Finding the number of layers that gives GeSe (Pnma) the minimum direct gap we want

At which number of layers does GeSe (Pnma) reach a minimum direct gap of 1.07 eV, within 0.01 eV? We answer that by running LDA calculations in VASP. All structures had already been relaxed with rev-vdW-DF2 before these calculations. Keep in mind that the choices are 1, 2, 3 and 4 layers. We can't do a run at any other setting.

The first run, at 3 layers, gives 0.84 eV. We're under the target. To see which way things go, we try 1 layer, and that gives 1.07 eV. So we're within the tolerance, and that ends the search.